The aim is to establish, by PBE calculations in VASP, the biaxial strain in the (001) plane at which the strain normal to the plane of CrFeAs4 (P2/m) equals -0.85 % to within 0.09 %. Runs are limited to -2, -1, +1 and +2 %, and no intermediate settings are available.

A first calculation at +1 % yields -0.40 %. With the current result too high, the search moves to +2 %, because a crystal that is stretched in a plane usually gets thinner across it. The new value is -0.84 %. The value falls within tolerance, which concludes the search after two runs.